## Finding the strain along [100] under uniaxial stress at which AlPtMo6 (P-4m2) has the wanted mean nearest-neighbour distance

We want to find the strain along [100] under uniaxial stress at which the mean nearest-neighbour distance of AlPtMo6 (P-4m2) comes to 2.4994 Å, to within 0.0020 Å, using PBEsol calculations in VASP. We can run the calculation at -3, -1.5, 0, +1.5 and +3 %, but not at settings between these values.

Our first calculation was done at 0 %. It gives 2.5274 Å. Our current value was too high. Physics helps here: stretching a crystal usually moves its atoms apart. That fixes the side of the next setting, −1.5 %, and the run there gave 2.5133 Å. Taking a straight line through the last two runs, we expect the target near −3.0 %. The run at −3 %, the nearest setting available, gives 2.4996 Å. That result falls inside the tolerance, and the search ends after three runs.